# Screening sheets that contain chlorine for a target electron affinity

The question is which of 12 sheets that contain chlorine reaches an electron affinity of 3.8 eV, within 0.1 eV. We answer it by calculating one candidate after the other with PBE+D3(BJ) in GPAW 26.7.0. Below is the band gap of each candidate, taken from earlier calculations.

| candidate | form | band gap (eV) |
|---|---|---|
| BiClO | 2 layers | 2.65 |
| ZnCdCl4 | 2 layers | 3.92 |
| MgCl2 | 4 layers | 5.73 |
| TiNiCl6 | 2 layers | 1.32 |
| CdBiClO2 | 2 layers | 3.01 |
| MgCdCl4 | 3 layers | 4.01 |
| CdCl2 | turned 180°, Cl over a deeper Cl | 3.77 |
| LiGaCl4 | single layer | 3.21 |
| ZrSnN2Cl2 | single layer | 1.41 |
| CaMg2Cl6 | single layer | 5.56 |
| AlGaCl6 | single layer | 3.91 |
| Li2ReCl6 | single layer | 1.24 |

Earlier results for sheets that contain chlorine show that those with a larger band gap mostly have a smaller electron affinity. We use this to guide the choice.

Starting with BiClO, we obtain 4.8 eV. Since we are above the target, we choose a crystal with a larger band gap. MgCdCl4, at 4.01 eV, gives 3.9 eV. The search is finished, since this crystal comes close enough to 3.8 eV. It took two runs.